Search over the biaxial strain in its plane for a specified mean nearest-neighbour distance in HfTeS (single layer)

At what biaxial strain in its plane does the mean nearest-neighbour distance of HfTeS (single layer) reach 2.700 Å, to within 0.002 Å? This is answered with a series of MACE-MPA-0 calculations in MACE. Calculations can be carried out only at 0, +1.2, +2.4 and +3.6 %, so any answer is restricted to these settings.

We start at 0 %, which gives 2.669 Å. At this point the result is too low. It is known that stretching a crystal usually moves its atoms apart, so the search moves to +1.2 %, obtaining 2.679 Å. A linear estimate from the last two results puts the target at roughly +3.7 %, so the next run is at +3.6 %. It gives 2.701 Å. As this falls within the tolerance, the search is complete after three runs.